Matching a wanted longitudinal speed of sound within crystals that contain boron

This search looks among 11 crystals that contain boron for one whose longitudinal speed of sound is 4.63 km/s within 0.30 km/s, calculating candidates one by one with PET-OMAD-S in UPET 0.3.1. The candidates and their known mean atomic mass are listed below.

```
candidate  structure  mean atomic mass (u)
GaBSb2          P3m1                 81.01
GaB2Sb3         P3m1                 76.10
MgB2          P6/mmm                 15.31
B3PN2           Imm2                 15.24
ReB2        P6_3/mmc                 69.28
BSi2As         I-42d                 35.48
InBAsN           R3m                 53.64
Ga5BP2N4        P3m1                 39.78
Ta2Nb2BC       P-3m1                 95.09
Ti2VB6          R-3m                 23.50
AlWB            Cmcm                 73.88
```

Previous results for crystals that contain boron suggest that their longitudinal speed of sound mostly falls as the mean atomic mass rises, being lower where the mean atomic mass is higher. This relation guided which candidates were tried. The search starts with Ti2VB6, for which the longitudinal speed of sound is 10.95 km/s. The result is above the target, so GaBSb2, with a higher mean atomic mass of 81.01 u, is calculated next and gives 4.43 km/s. This crystal therefore meets the target of 4.63 km/s, which completes the search after two runs.